For Fe3Co2Ni (Cmmm), the goal is a net spin moment per atom of 1.963 μB, with a tolerance of 0.004 μB. The setting to vary is the strain along [100] under uniaxial stress, and each run is a PBEsol calculation in GPAW 26.7.0. The available runs cover -3, -1.5, 0, +1.5 and +3 % and nothing in between.

Starting from 0 %, the calculation gives 2.012 μB.
That is too high, and a single run does not show which way to go, so a second run follows at +3 %. It gives 2.046 μB.
Drawing a straight line through the last two points puts the target near −4.3 %. The closest setting we can use is −3 %, and it yields 1.961 μB.
This lies close enough to the target to end the search.